We searched for the thickness of a hydrogen-capped film with (100) faces at which the electron affinity of SiGe (Pmma) equals 3.23 eV to within 0.03 eV. All runs used PBEsol as implemented in GPAW. The accessible settings are restricted to 3.9, 5.9, 7.9 and 9.8 Å.

The first run, at 3.9 Å, gave 2.89 eV. The search began at an extreme setting. That run gave a value below the target. All remaining candidates therefore lie on one side. The next run, at 7.9 Å, gives 3.39 eV. With the target between the results at 3.9 Å and 7.9 Å, the next run was placed at 5.9 Å. It yielded 3.23 eV. This meets the tolerance. In total, the search required three runs.